In this part we want to find the biaxial strain in the (001) plane at which the volume per atom of CoNi3Ge4 (Pm) reaches 13.17 Å³, within 0.02 Å³. To answer this we ran calculations with PET-OMat-S in UPET. The runs were limited to -3.6, -2.4, -1.2 and 0 %, so no other settings were available to us.

The run at 0 % comes out at 13.52 Å³. Since stretching a crystal usually gives it more volume and our value was too high, it made sense to try -2.4 % next. That run gave 13.29 Å³.

Following a straight line through the two latest points, the target should be at roughly -3.7 %. At -3.6 %, the closest setting available, we get 13.18 Å³. This meets the target of 13.17 Å³ within the tolerance, which ends the search.

Below is a table of all the runs mentioned above, kept in the order in which they were run.

```
strain (%)  volume per atom (Å³)
0                          13.52
-2.4                       13.29
-3.6                       13.18
```